At which pressure does the density of Ni2AsP (C2/m) come to 7.345 g/cm³ within 0.020 g/cm³? This was determined from a series of PBEsol calculations performed with GPAW. Runs are available at 0, 2, 4, 6 and 8 GPa and at no other settings.

Starting at 2 GPa, we obtain 7.197 g/cm³. Given that pressure raises the density, and that the value found so far is too low, the search continues at 4 GPa. The result there is 7.277 g/cm³. The last two values, joined by a straight line, point to about 5.7 GPa. Since 6 GPa is the closest available setting, it was used next and gives 7.354 g/cm³. This meets the target within the tolerance, and the search is therefore complete.